**Searching crystals that contain gold for a target bulk modulus**

Goal: a bulk modulus of 28 GPa ± 5 GPa among 9 crystals that contain gold. Candidates are calculated one by one (PBE, the unnamed code). Volume per atom for each candidate, from earlier calculations:

| candidate | structure | volume per atom (Å³) |
|---|---|---|
| Au7Pd | Fm-3m | 17.6 |
| LiAuO | I4/mmm | 13.9 |
| Au3Pt5 | I4/mmm | 16.4 |
| Na12CuAgAu2O8 | Amm2 | 18.3 |
| NiAuSn8 | C222 | 24.9 |
| Au7Pt | Fm-3m | 17.6 |
| Na2Au2GePb | Cm | 23.7 |
| CuAu5Sn6 | P-3m1 | 23.1 |
| NbAu3Se4 | P-43m | 28.8 |

Among crystals that contain gold, a larger volume per atom has mostly gone with a lower bulk modulus in earlier results, and the choice follows this. Start with CuAu5Sn6: 75 GPa. Above the target, so a larger volume per atom is needed: NiAuSn8, at 24.9 Å³, gives 54 GPa. A linear estimate places the target near a volume per atom of 27.1 Å³. Of the remaining candidates, NbAu3Se4 (28.8 Å³) is closest and yields 31 GPa. This is the crystal sought. The search took three runs.